## Exercise: the biaxial strain in the (001) plane that gives ZrHf3O8 (P-4m2) a chosen effective electron mass

The effective electron mass of ZrHf3O8 (P-4m2) is to reach 0.89 mₑ, within 0.01 mₑ, by a suitable choice of biaxial strain in the (001) plane. Calculations with MS2 in VASP 6.6.1 find it. A separate method, PBE, was used to relax the structures first. Only the settings -2.4, -1.2, 0, +1.2 and +2.4 % can be used for runs.

We begin at -1.2 % and obtain 1.03 mₑ.
Too high. A single run does not tell the direction, so we try 0 % as well and get 0.98 mₑ.
By a straight line through the last two runs, the target lies at about +2.2 %. Running +2.4 %, the closest available, yields 0.89 mₑ.
This lies within the tolerance, so the search ends after three runs.